Target: a mean nearest-neighbour distance of 2.83 Å, within 0.03 Å. Candidates: 12 crystals that contain sodium. Each is calculated in turn with PBEsol in VASP 6.6.1. The mean atomic mass is known for all candidates and is given here.

```
candidate,structure,mean atomic mass (u)
NaScTa2O6,Fm-3m,52.6
KNaAl2Te4,I422,78.3
NaTaO3,R3c,50.4
NaLaScNbO6,C2/m,39.6
NaAs,P4/mmm,49.0
Cs2NaCoF6,Fm-3m,46.2
NaBiS2,P4/mmm,74.0
NaMnO2,C2/m,27.5
CsRb3Na2O6,Pmm2,44.3
Na4GeO3,Cc,26.6
NaBr,zinc blende,51.4
Na3LiAl4O8,C2,19.5
```

For crystals that contain sodium, mean atomic mass and mean nearest-neighbour distance mostly rise together: a higher mean atomic mass, a larger mean nearest-neighbour distance. This guides which candidate comes next.

Starting with NaLaScNbO6 gives a mean nearest-neighbour distance of 2.08 Å. This is too low. The next candidate is NaBiS2, whose mean atomic mass is higher, at 74.0 u. It gives 2.75 Å. A straight line through the last two points meets the target near a mean atomic mass of 78.1 u. Among those left, KNaAl2Te4 is nearest with 78.3 u. Its result is 2.84 Å. KNaAl2Te4 gives 2.84 Å, which meets the target. Total: three runs.